**The biaxial strain in the (0001) plane at which CsMgCl3 (P6_3/mmc) reaches a target effective hole mass**

We search for the biaxial strain in the (0001) plane that sets the effective hole mass of CsMgCl3 (P6_3/mmc) to 2.39 mₑ within 0.01 mₑ. Each run uses r2SCAN in GPAW 26.7.0. All structures had been relaxed with PBE before these calculations. Calculations are available only at -0.5, 0, +0.5 and +1 %.

We begin with +1 %, which gives 2.45 mₑ. At the edge of the available range, the first setting gives a value above the target. The search is thus restricted to one side. Setting +0.5 % is tried next and yields 2.39 mₑ. This is within the tolerance, so no further run is needed.